The aim is to find which of 10 crystals that contain sulfur has a minimum direct gap of 2.61 eV, within 0.10 eV. The minimum direct gap is calculated for one candidate at a time with HSE03 in VASP. The crystal structures were relaxed with PBEsol before these calculations.

Each candidate's mean atomic mass is known beforehand and is given in the table below.

```
candidate        mean atomic mass (u)
Zn3Cd2S5 (R3m)                   58.1
CdHgS2 (P3m1)                    94.3
Li3BiS3 (R3c)                    46.6
RuS2 (Pa-3)                      55.1
SnPb4TeS4 (R3m)                 120.3
NbAg3S4 (P-43m)                  68.1
CaS (rock salt)                  36.1
MgZnHgS3 (P3m1)                  64.4
CsLaS2 (R-3m)                    84.0
LiScS2 (P-6m2)                   29.0
```

The candidates are crystals that contain sulfur. For such crystals that contain sulfur, earlier results link a higher mean atomic mass with a smaller minimum direct gap in most cases. The choice relies on this link.

The first calculation, for Li3BiS3, yields a minimum direct gap of 3.39 eV. Above target. Next is NbAg3S4, chosen for its higher mean atomic mass (68.1 u), with the result 2.67 eV. The result matches the target of 2.61 eV within the tolerance, so this crystal is the one sought.